The question addressed here is which of 12 crystals that contain copper reaches an elastic constant C12 of 22.09 GPa, allowing a deviation of 4.00 GPa. Candidates were calculated singly with PBE in GPAW. The table below gives, for each candidate, the formation energy obtained in earlier calculations.

```
candidate,structure,formation energy (eV/atom)
CuCl,zinc blende,-0.42
CuGePF,P4/mmm,-0.54
Cu3AgSO,R3m,-0.22
NaCuBr2,P4/mmm,-0.85
Al3NiCu2,P-3m1,-0.35
CuRe,P4/mmm,0.39
CuMo,P4/mmm,0.24
CuInS2,R-3m,-0.40
Cu3Pd,Cu3Au type,-0.10
AlCuO2,R-3m,-2.02
ZrCdCu2,Heusler,-0.18
ZrCu2Ag,Heusler,-0.10
```

The selection is guided by earlier results for crystals that contain copper: in these, a higher formation energy mostly goes with a higher elastic constant C12. A first calculation on CuMo yields 118.71 GPa. The next candidate is NaCuBr2, selected for its lower formation energy of −0.85 eV/atom, since the previous value was too high. Its result is 24.31 GPa. The result falls within the tolerance, so this crystal is the one that was looked for, and the search ends after two runs.